Target: a work function of 4.84 eV ± 0.01 eV for AlRh (CsCl type). Parameter varied: thickness of a film with (110) faces. Method: PBE, CP2K 2026.2. Calculations can be carried out at the following settings only: 6.4, 8.5, 10.6 and 12.7 Å.

Run 1, at 12.7 Å, gives 4.97 eV. The first run used an end setting of the range and its result was too high, so only settings on one side remain. The next is 10.6 Å, which gives 4.96 eV. Not far enough yet. The next setting, 8.5 Å, lies further in the same direction and returns 4.92 eV. The step went in the right direction but not far enough, so the next run is at 6.4 Å, further on. It gives 4.84 eV. That lies within the tolerance, and no further runs are needed.

Each of the runs described is set out in the table that follows, in the order performed.

| thickness (Å) | work function (eV) |
|---|---|
| 12.7 | 4.97 |
| 10.6 | 4.96 |
| 8.5 | 4.92 |
| 6.4 | 4.84 |